You vary the pressure for Ta2Nb2VN5 (Imm2) until its mean nearest-neighbour distance comes to 2.115 Å within 0.001 Å. The calculations run in UPET with PET-OMAD-S. You can run the calculation only at 0, 2, 4 and 6 GPa.

You start at 0 GPa and obtain 2.123 Å. So far the result is too high. We know that pressure usually brings the atoms closer together. This tells us which side to search, and the next run uses 2 GPa, which gives 2.119 Å.

Drawing a straight line through the last two results puts the target near 4.0 GPa. The run at 4 GPa, the nearest setting, gives 2.115 Å. With this result the search is complete.